Finding a crystal with a chosen longitudinal speed of sound among crystals with the cubic perovskite structure that contain oxygen

Among 11 crystals with the cubic perovskite structure that contain oxygen, I looked for one with a longitudinal speed of sound of 4.77 km/s, within 0.08 km/s. I calculated the longitudinal speed of sound with PBE in VASP 6.6.1, one candidate at a time. For reference, this table shows the mean nearest-neighbour distance of each candidate from earlier calculations.

```
candidate  mean nearest-neighbour distance (Å)
SrMoO3                                  2.1661
BaRuO3                                  2.1867
HfSnO3                                  2.2387
YAlO3                                   2.0103
MoPbO3                                  2.1782
TiInO3                                  2.1218
MgSnO3                                  2.1795
BaPbO3                                  2.3607
CaSnO3                                  2.2016
HfPbO3                                  2.2483
NaSbO3                                  2.1447
```

For crystals with the cubic perovskite structure that contain oxygen, the earlier data suggest a pattern: the mean nearest-neighbour distance and the longitudinal speed of sound mostly move in opposite directions. So when I needed a lower longitudinal speed of sound, I looked at candidates with a larger mean nearest-neighbour distance. I started with SrMoO3, whose longitudinal speed of sound came out as 6.98 km/s. Too high. I picked BaPbO3 next, with a larger mean nearest-neighbour distance of 2.3607 Å, and obtained 4.74 km/s. Since this result is within the tolerance, I stopped here. This is the crystal the search was for.